The aim is to find the biaxial strain in the (001) plane at which CoNi3 (Cu3Au type) has a density of 8.950 g/cm³, to within 0.010 g/cm³. Each trial setting is calculated with PET-OMat-S using UPET. Runs are available at 0, +0.8, +1.6 and +2.4 % and at no other settings.

The first run, at 0 %, gives 9.043 g/cm³. The value obtained so far is too high. Since stretching a crystal usually lowers its density, the next run uses +1.6 %, which gives 8.925 g/cm³. With the target between the values at 0 % and +1.6 %, the next setting is +0.8 %, inside that range, and it yields 8.982 g/cm³. Since +0.8 % and +1.6 % are neighbours among the available settings and the target of 8.950 g/cm³ lies between their results, there is nothing further to try. Neither result is within the tolerance. The nearer one belongs to +1.6 %, at 8.925 g/cm³. Interpolating linearly between them, the target would be met at roughly +1.25 %.